Task: among 11 crystals that contain indium, find one with a longitudinal speed of sound of 3.064 km/s ± 0.090 km/s. Candidates are calculated one by one with MACE-MPA-0 in MACE.

Known mean atomic masses of the candidates:

```
candidate	mean atomic mass (u)
In4SiO8 (C2/m)	47.34
InNO4 (P3_121)	32.14
In8Sb3As3P2 (P3m1)	98.16
Al2In2SbAs2P (P1)	73.27
Y2InN3 (Pmmm)	55.78
Y2Sc2AlInAs6 (P2/m)	71.59
Sc2AlIn3N6 (P1)	45.45
VInCd2O6 (C2/m)	48.66
Ga3In5Sb4P4 (Pm)	87.14
Ga3InSb3P (Pm)	90.03
InCuAgAu (Pmm2)	120.80
```

Among crystals that contain indium, earlier results indicate that a higher mean atomic mass mostly goes with a lower longitudinal speed of sound. The choice of candidates was guided by this. For Ga3InSb3P, taken first, the longitudinal speed of sound is found to be 3.960 km/s. Too high. Next is InCuAgAu, whose mean atomic mass is higher (120.80 u). Result: 3.098 km/s. This matches the target within the tolerance, and the search ends with this crystal.